Selecting from crystals of space group P-31m by lattice parameter a

The question was which of 9 crystals of space group P-31m came to a lattice parameter a of 5.20 Å, within 0.06 Å. Candidates were calculated one after the other with PBE in Quantum ESPRESSO.

Listed below is the mean atomic mass of each candidate, known in advance.

| candidate | mean atomic mass (u) |
|---|---|
| SrSb2O6 | 47.46 |
| CaSb2O6 | 42.18 |
| Ti2CrMo3N6 | 43.30 |
| Cd2BiAsS6 | 70.11 |
| SrGeTeS6 | 53.36 |
| SrBi2O6 | 66.84 |
| SrAs2O6 | 37.05 |
| TiCr2Mo3N6 | 43.65 |
| AlGaIn2O4 | 48.79 |

The next candidate was chosen using earlier results for crystals of space group P-31m, in which a higher mean atomic mass mostly came with a larger lattice parameter a.

First candidate: Ti2CrMo3N6. Its lattice parameter a came out as 4.92 Å. Since the value was too low, the next candidate needed a higher mean atomic mass. AlGaIn2O4, at 48.79 u, was run and gave 5.17 Å. The value fell within the tolerance, so the search ended with this crystal.